Screening crystals of space group R3m that contain tellurium for a target density

Which of the 17 crystals of space group R3m that contain tellurium reaches a density of 6.6 g/cm³, within 0.1 g/cm³? We answer this by calculating candidates one at a time with rev-vdW-DF2 in VASP.

The candidates and their known mean atomic mass are listed in the table.

\begin{tabular}{lr}
\hline
candidate & mean atomic mass (u) \\
\hline
Ga2Te2Se & 94.7 \\
Ge2BiSb3Te8 & 124.3 \\
V2TeSe2 & 77.5 \\
Sc2GeTe2Se2 & 82.2 \\
Sb2TeSe2 & 105.8 \\
GaGe3BiTe6 & 114.7 \\
Pb2Bi2Te5 & 163.4 \\
Cr2TeSe2 & 77.9 \\
CaSiTe3 & 90.2 \\
Ge2TeS & 76.2 \\
Pt8Te7Se & 158.3 \\
ScGe2SbTe5 & 105.6 \\
GeSb2Te4 & 118.1 \\
GeSnBi2Te5 & 138.6 \\
Ga2GeTe4 & 103.2 \\
CoPtTeS & 103.4 \\
TiPbTe3 & 127.6 \\
\hline
\end{tabular}

We let earlier results guide the search. For crystals of space group R3m that contain tellurium, those with a higher mean atomic mass have mostly shown a higher density.

For the first candidate, Pb2Bi2Te5, the result is 7.6 g/cm³. Too high. We therefore moved to a lower mean atomic mass and took GeSnBi2Te5, with 138.6 u. It yields 7.0 g/cm³. A straight line through the last two results puts the target at a mean atomic mass of about 122.1 u. Of the remaining candidates, Ge2BiSb3Te8 (124.3 u) comes nearest, and it gives 6.5 g/cm³. This crystal meets the target within the tolerance, so no further candidates were needed after three runs.